The band gap of crystals that contain strontium: a targeted search

The aim is to find, among 13 crystals that contain strontium, a crystal whose band gap is 2.5 eV to within 0.2 eV. Candidates were calculated one after another using HSE06 in VASP. The table below gives, for each candidate, the formation energy obtained in earlier calculations.

```
candidate	formation energy (eV/atom)
BaSrPb4 (P2/m)	-0.4996
SrCN2 (R-3m)	-0.9132
Sr2CaS3 (P-3m1)	-2.2943
SrZrO3 (R-3c)	-3.4633
BaSrSnO4 (Cmc2_1)	-2.4512
SrZrAl2O6 (R32)	-3.1506
Sr2CaSe3 (P-3m1)	-2.2391
SrHfN2 (R-3m)	-1.4955
Sr2CaTe3 (P-3m1)	-1.9070
SrMg2AsP (P3m1)	-1.0907
SrMgO2 (P4/mmm)	-2.4246
BaSrZn2O4 (Amm2)	-2.1396
Sr2RuBiO6 (Fm-3m)	-1.8084
```

In earlier results for crystals that contain strontium, crystals with a higher formation energy have mostly shown a smaller band gap. This observation is used to choose among the candidates.

A first calculation on Sr2CaS3 yields 3.4 eV. To lower the result, a candidate with a higher formation energy is needed. Sr2CaTe3, at -1.9070 eV/atom, gives 2.4 eV. The result falls within the tolerance, so this crystal is the one that was looked for, and the search ends after two runs.